## Finding a crystal with a given maximum zone-centre phonon frequency without LO shift among crystals of space group P4/mmm

Target: a maximum zone-centre phonon frequency without LO shift of 367 cm⁻¹, within 20 cm⁻¹, from a pool of 11 crystals of space group P4/mmm. Each run covers one candidate, using optB88-vdW in CP2K 2026.2.

For each candidate, the mean nearest-neighbour distance from earlier calculations is as follows.

```
candidate  mean nearest-neighbour distance (Å)
CsRbIBr                                 3.6381
SnPbTeS                                 3.1421
TiAlPt2                                 2.6865
ZrNbN2                                  2.2548
ZnPt                                    2.7054
LiCuH2                                  1.9238
AlGaCo2                                 2.4804
HfWCN                                   2.1869
CdSnS2                                  2.8597
CdPbS2                                  2.9025
LiCuCl2                                 2.5648
```

Guiding the search is a trend seen earlier in crystals of space group P4/mmm, whose members with a larger mean nearest-neighbour distance mostly show a lower maximum zone-centre phonon frequency without LO shift.

For CdSnS2, the first candidate, the result is 172 cm⁻¹. With the result too low, we turn to AlGaCo2, which has a smaller mean nearest-neighbour distance (2.4804 Å). Result: 342 cm⁻¹. Below target, so we choose a smaller mean nearest-neighbour distance. HfWCN (2.1869 Å) gives 582 cm⁻¹. The value lies above the target. Next is ZrNbN2, whose mean nearest-neighbour distance of 2.2548 Å is larger, and it gives 489 cm⁻¹. After four runs, no untried candidate has a mean nearest-neighbour distance between 2.2548 Å and 2.4804 Å, which is the range where the results and the search rule place the wanted crystal. Closest was AlGaCo2, with 342 cm⁻¹.